We search 12 crystals that contain hafnium for a formation energy of -2.93 eV/atom, allowing 0.08 eV/atom. The candidates are calculated one after another with PBEsol, using VASP 6.6.1.

We begin from earlier calculations, which give the following volume per atom for the candidates.

```
candidate    structure  volume per atom (Å³)
Hf2NbCN2          Immm                11.305
ZrHfNb2N4         Pmm2                10.952
CaHfSnPbO6       F-43m                13.445
HfGeS4          I4_1/a                18.791
ZrHfNbN3          Imm2                11.211
Li2HfO3           C2/m                 9.982
ZrHfSiGeS2        Pmm2                16.692
NaLaZrHfO6          Cm                13.198
ZrHfV2Re2         Imm2                16.361
HfTiNb2O8         Pmm2                10.299
Hf2Ru3MoSi3       Amm2                14.755
Zr2HfS6          P-3m1                18.380
```

For crystals that contain hafnium, earlier results show that volume per atom and formation energy mostly rise together: a larger volume per atom usually means a higher formation energy. The choice follows from this.

The first candidate is HfGeS4, with a formation energy of -0.85 eV/atom.

The value exceeds the target, which points to a crystal with a smaller volume per atom. Hf2NbCN2 has 11.305 Å³, and its calculation gives -1.51 eV/atom.

This is too high, so the next candidate should have a smaller volume per atom: Li2HfO3, with 9.982 Å³. It gives -2.88 eV/atom.

Its value matches the target of -2.93 eV/atom within the tolerance, and the search stops after three runs.